This search asks at which biaxial strain in the (110) plane C (Ia-3) reaches a band gap of 2.60 eV, within 0.01 eV. GPAW 26.7.0 with r2SCAN supplies the values. The available runs use -2.4, -1.2, 0, +1.2 and +2.4 %, and nothing lies in between.

Starting at 0 %, we find 2.71 eV. We need a second point, because the value is too high and one run does not show the way. At -2.4 % we get 2.49 eV. A linear estimate from the last two runs puts the target near -1.2 %. We run the nearest available setting, -1.2 %, and obtain 2.60 eV. That is close enough to the target of 2.60 eV, and the search ends here.